This search asks at which biaxial strain in the (110) plane CsRb2ScF6 (I4/m) reaches a minimum direct gap of 6.686 eV, within 0.010 eV. VASP 6.6.1 with LAK supplies the values. We use crystal structures that r2SCAN relaxed beforehand. The available runs use -2.4, -1.2, 0, +1.2 and +2.4 %, and nothing lies in between.

At −1.2 %, the first calculation yields 6.838 eV. The value is too high, but one run cannot tell us the direction. So we try +1.2 % and obtain 6.689 eV. This meets the target of 6.686 eV within the tolerance, after two runs in total.